### La2SO2 (P-3m1): adjusting pressure to reach a chosen volume per atom

At which pressure does La2SO2 (P-3m1) have a volume per atom of 18.067 Å³, within 0.060 Å³? We answer this question with PBEsol calculations in Quantum ESPRESSO 7.5. Our runs are limited to the settings 0, 2, 4, 6 and 8 GPa.

The search starts at 0 GPa, where the result is 19.251 Å³.

The current value is too high, and pressure lowers the volume per atom. The next setting is therefore 4 GPa. It returns 18.601 Å³.

We fit a straight line to the last two runs and find the target at roughly 7.3 GPa. Running at 8 GPa, the nearest available setting, gives 18.052 Å³.

The result falls within the tolerance, so no further run is needed.

The following table summarises each run of this search in the order it takes place.

```
pressure (GPa)  volume per atom (Å³)
0                             19.251
4                             18.601
8                             18.052
```